For ZrB2 (P6/mmm), I searched for the biaxial strain in the (0001) plane that gives a volume per atom of 9.931 Å³ within 0.020 Å³, using calculations with PET-MAD-S 1.6 in UPET. Runs were possible only at -3.6, -2.4, -1.2 and 0 %, so I had to choose from these values.

At 0 %, where I began, the value came out as 10.263 Å³.

The value so far was too high. Since stretching a crystal usually gives it more volume, I moved to −1.2 %, which gave 10.099 Å³.

From a linear estimate based on the last two runs, the target should be at about −2.4 %. I ran the closest available setting, −2.4 %, and got 9.938 Å³.

That is close enough to the target of 9.931 Å³, and the search ended after three runs.